# Finding the share of Mg replaced by Zn at which MgO (rock salt) attains a chosen linear thermal expansion coefficient at 300 K

I sought the share of Mg replaced by Zn at which the linear thermal expansion coefficient at 300 K of MgO (rock salt) reaches 10.6 ×10⁻⁶/K within 0.2 ×10⁻⁶/K, using PBEsol calculations in VASP. Calculations can be carried out only at the following settings: 0, 25, 50, 75 and 100 %.

The initial calculation at 25 % resulted in 11.3 ×10⁻⁶/K.

With the result above the target and no direction yet known, I tried 75 % next, which gave 12.9 ×10⁻⁶/K.

A linear estimate from the last two runs places the target near 3 %. I therefore ran at 0 %, the closest setting available, and obtained 10.7 ×10⁻⁶/K.

The result agrees with the target within the tolerance, and the search was complete after three runs.